To determine at which biaxial strain in the (001) plane the volume per atom of Ta2NbVO8 (Cmm2) comes to 12.309 Å³ (within 0.020 Å³), we performed a series of SevenNet-0 calculations with SevenNet. Runs can be carried out only at -1, 0, +1 and +2 %, with no intermediate settings.

A first calculation at 0 % gives a value of 12.069 Å³.

It is known that stretching a crystal usually gives it more volume. As the value reached so far is too low, the search moves to the side this points to, where +2 % gives 12.299 Å³. Since this is within the tolerance, the search is complete after two runs.